This search sought the strain along [11-20] under uniaxial stress giving K4ZnAsP (R3m) a volume per atom of 36.1 Å³, within 0.1 Å³. All runs used MACE-MPA-0 with MACE. Runs were possible only at -1.5, 0, +1.5 and +3 %.

The search started at 0 %, which gave 35.7 Å³. The value so far was too low. Since stretching a crystal usually gives it more volume, the next run used +1.5 %, which gave 36.1 Å³. The tolerance was met at this point, and the search for 36.1 Å³ was complete.